The aim is to identify which of 10 crystals that contain lanthanum has a density of 11.1 g/cm³, within 0.1 g/cm³. The density is calculated for one candidate at a time with MACE-MPA-0+D3(BJ) in MACE. Known values of the mean atomic mass for all candidates are given in the following table.

| candidate | structure | mean atomic mass (u) |
|---|---|---|
| LaAlAg2O4 | C2/m | 55.70 |
| LaScO3 | C2/m | 46.37 |
| LaLuO3 | P-3m1 | 72.38 |
| KLaHf2O6 | Amm2 | 63.10 |
| LaTiAlSnO6 | F-43m | 42.85 |
| La2TaNbO8 | P2 | 56.64 |
| LaYAl2O6 | P-3m1 | 37.78 |
| LaYAl2O6 | P4/mmm | 37.78 |
| LaLuS3 | Pnma | 82.01 |
| LaPtBi | half-Heusler | 180.99 |

In earlier results for crystals that contain lanthanum, the mean atomic mass and the density mostly rise together: a higher mean atomic mass goes with a higher density. This trend is used in selecting the next candidate.

A first calculation for La2TaNbO8 gave a density of 6.8 g/cm³. Being below the target, the result points to a higher mean atomic mass. For LaPtBi (mean atomic mass 180.99 u), the calculation gave 11.2 g/cm³. The result lies within the tolerance, and the crystal is taken as the one that was looked for.